**Finding a target Young's modulus among crystals that contain lanthanum**

This search looked among 15 crystals that contain lanthanum for one with a Young's modulus of 84.0 GPa, within 3.0 GPa. Candidates were calculated one after another using PET-OMat-S in UPET 0.3.1. Earlier calculations had already given the mean nearest-neighbour distance for every candidate, as shown in the following table.

\begin{tabular}{lr}
\hline
candidate & mean nearest-neighbour distance (Å) \\
\hline
LaEuV2O8 (I-4m2) & 1.8623 \\
La2ZnP2Te (P-6m2) & 2.6394 \\
LaPb3 (Cu3Au type) & 3.5232 \\
LaMgTl (P-62m) & 3.1480 \\
LaPt2SiGe (Pmm2) & 2.6461 \\
LaYRh2As2 (Pmm2) & 2.6679 \\
LaLuFe4 (F-43m) & 2.7302 \\
LaYRh2As2 (Imm2) & 2.6632 \\
La3Fe4Ru4B6 (Fmm2) & 2.2481 \\
CaLaPd4Ge4 (C2/m) & 2.6810 \\
LaZnAg (P-6m2) & 2.9313 \\
La6AlPb (P4/mmm) & 3.5239 \\
La2Al3In (Pmm2) & 2.8936 \\
LaAlRu (Imma) & 2.7427 \\
LaHS (P4/nmm) & 2.6390 \\
\hline
\end{tabular}

Among crystals that contain lanthanum, a larger mean nearest-neighbour distance mostly went with a lower Young's modulus in earlier results, and the search made use of this. First, LaZnAg was calculated, giving 45.4 GPa. The result was below the target, and the next candidate was chosen with a smaller mean nearest-neighbour distance. This was LaHS (2.6390 Å), which gave 108.7 GPa. The straight line through the two latest results met the target at a mean nearest-neighbour distance of about 2.7531 Å, and LaAlRu, at 2.7427 Å, was the nearest candidate left. It gave 93.4 GPa. This was too high, so a crystal with a larger mean nearest-neighbour distance came next: La2Al3In, with a mean nearest-neighbour distance of 2.8936 Å. It gave 85.9 GPa. The search ended here, since this crystal was the one being looked for.